Determination of the biaxial strain in the (001) plane at which Ba2TiSnO6 (Fm-3m) attains a target density

For Ba2TiSnO6 (Fm-3m), the biaxial strain in the (001) plane giving a density of 6.56 g/cm³, with a tolerance of 0.02 g/cm³, was searched for. The calculations were carried out at the rigid-ion Morse level using LAMMPS. The accessible settings are restricted to -2.4, -1.2, 0, +1.2 and +2.4 %, and no runs are possible at any other value.

The first run, at 0 %, gave 6.66 g/cm³.

So far the result is too high. It is known that stretching a crystal usually lowers its density. Accordingly, +1.2 % is chosen as the next setting, and 6.57 g/cm³ is obtained.

The target of 6.56 g/cm³ is thus met within the tolerance, and the search is ended after two runs.